For CsAgO (I4/mmm), we vary the pressure until the lattice parameter a matches 9.789 Å within 0.030 Å. All runs use PBE+D3(BJ) in SIESTA. The available settings are limited to 0, 2, 4 and 6 GPa.

A first run at 6 GPa gives a value of 9.628 Å. So far the result is too low. From physics, pressure usually shortens the lattice parameters. This points to 4 GPa, and the run gives 9.788 Å. This satisfies the tolerance, and the search concludes.